Take HgO (rock salt). We change its pressure until the density is 12.3 g/cm³, within 0.1 g/cm³. The calculations are MACE-MPA-0, done in MACE. The catch is that runs exist for 0, 4, 8, 12 and 16 GPa and for nothing in between.

First try: 0 GPa. That gives 12.0 g/cm³.

Right now we are too low. From physics, pressure raises the density. So the next run should use 4 GPa. That run gives 12.3 g/cm³.

That result falls inside the tolerance. The search ends here, with two runs in total.